We look among 8 crystals of space group P4/nmm for one with a net spin moment per atom of 0.572 μB, within 0.060 μB. The net spin moment per atom is calculated for one candidate at a time, with PBEsol+SOC in VASP. The crystal structures were relaxed with PBEsol beforehand. Known values of density of states near the Fermi level from earlier calculations:

| candidate | DOS within 0.2 eV of the Fermi level (states/eV per atom) |
|---|---|
| CsFeSb | 1.2 |
| CsVSb | 1.1 |
| RbMnP | 0.8 |
| Gd2BiN | 0.2 |
| RbMnBi | 0.7 |
| MnAlGe | 0.6 |
| RbMnSb | 0.7 |
| LaMnPO | 0.6 |

In earlier results for crystals of space group P4/nmm, a smaller net spin moment per atom mostly comes with a higher density of states near the Fermi level. Candidates are chosen with this in mind.

The search begins with RbMnBi, which gives 1.496 μB. Too high, so a crystal with a higher density of states near the Fermi level is tried: RbMnP, at 0.8 states/eV per atom, which gives 0.542 μB. This crystal matches the target of 0.572 μB. No further candidates are needed.